A target longitudinal speed of sound among crystals that contain aluminium

Which of 11 crystals that contain aluminium has a longitudinal speed of sound of 4.470 km/s, within 0.070 km/s? I calculate the longitudinal speed of sound with PET-OMAD-S in UPET, one candidate at a time. The following table lists the volume per atom for every candidate, as known from earlier calculations.

```
candidate    structure  volume per atom (Å³)
Al2InSbAs2        Imm2                26.361
TaAl2PO8            P2                 9.048
AlNiCu2           P2/m                11.659
AlGa3Sb4         P-43m                28.675
Sc3Al3Ga2P8       Cmm2                22.204
Al2GaAg3S6        P31m                18.047
AlGa7As5P3          Cm                21.724
Y3Mg2Al          P-3m1                25.025
AlInSe2           C2/c                25.060
Al2Ga2SbN3          Pm                15.352
TiAlCu2           P4mm                13.412
```

For crystals that contain aluminium, earlier results suggest that the longitudinal speed of sound is mostly lower where the volume per atom is larger. I let this guide the search. I begin the search with Al2GaAg3S6 and obtain a longitudinal speed of sound of 5.042 km/s. To bring the value down, I go to a crystal with a larger volume per atom: AlGa7As5P3 (21.724 Å³). It gives 5.104 km/s. Contrary to the rule of thumb, AlGa7As5P3 takes the value further from the target. Evidently the volume per atom does not decide everything, and I continue. Since the value is too high, I choose a crystal with a larger volume per atom, namely Y3Mg2Al at 25.025 Å³. Its result is 4.605 km/s. From the last two results, a straight line suggests a volume per atom near 25.918 Å³. I take Al2InSbAs2, the nearest of those left at 26.361 Å³, and obtain 4.461 km/s. With this crystal I have found the one with 4.470 km/s, after four runs in all.